Task: find the biaxial strain in the (001) plane at which Al (fcc) has a Fermi velocity of 15.047 ×10⁵ m/s, within 0.007 ×10⁵ m/s. The runs use PBE in CP2K. We can run the calculation at -1, 0, +1 and +2 % only.

Start at +2 %. The result is 15.194 ×10⁵ m/s.

Run one used an end setting and came out too high. That leaves settings on one side only. Next is +1 %, which gives 15.107 ×10⁵ m/s.

Draw a straight line through the last two results. It meets the target near +0.3 %. So the next run is at 0 %, which gives 15.102 ×10⁵ m/s.

The last step helped, but more is needed. So the next run is at -1 %. It gives 15.048 ×10⁵ m/s.

This is within the tolerance of the target value. We stop here after four runs.